## Search over biaxial strain in the (001) plane for a chosen band gap of ZrHf3O8 (Amm2)

For ZrHf3O8 (Amm2), the biaxial strain in the (001) plane that gives a band gap of 4.439 eV, within 0.020 eV, is sought with PBE calculations in VASP. Only the settings -0.75, 0, +0.75 and +1.5 % are available for runs.

The search starts at 0 % and gets 4.397 eV.

One run cannot tell which way raises the value. A run at -0.75 % gives 4.448 eV. The result lies within tolerance, and the search is complete after two runs.